## Screening crystals that contain bismuth for a target minimum direct gap

The target is a minimum direct gap of 2.755 eV ± 0.100 eV. Among 11 crystals that contain bismuth, candidates are calculated one by one using optB88-vdW (VASP 6.6.1). The mean nearest-neighbour distance of the candidates, known from previous calculations, is listed below.

\begin{tabular}{lrr}
\hline
candidate & structure & mean nearest-neighbour distance (Å) \\
\hline
Sn2Bi2O7 & Fd-3m & 2.152 \\
Pb2Bi2O7 & Fd-3m & 2.251 \\
NaBiO2 & P4mm & 2.257 \\
Ba2ScBiO6 & R-3 & 2.251 \\
Ge2BiSbS5 & P3m1 & 2.730 \\
Bi2Se3 & R-3m & 2.935 \\
ZnBiAsSe & R3m & 2.575 \\
Ge2Bi2O7 & Fd-3m & 2.038 \\
K3Bi & Fm-3m & 3.698 \\
SnBiSbTe4 & R3m & 3.120 \\
Si2Bi2O7 & Fd-3m & 1.951 \\
\hline
\end{tabular}

Previous results for crystals that contain bismuth establish a tendency for the minimum direct gap to be smaller where the mean nearest-neighbour distance is larger. The search makes use of this.

The first candidate, Si2Bi2O7, gives a minimum direct gap of 3.478 eV. Since the result is too high, the next candidate has a larger mean nearest-neighbour distance. NaBiO2, with 2.257 Å, gives 1.351 eV. Linear estimate: mean nearest-neighbour distance of about 2.055 Å. Among the remaining candidates, Ge2Bi2O7 (2.038 Å) is nearest and yields 2.747 eV. This crystal meets the criterion. The search ends after three runs.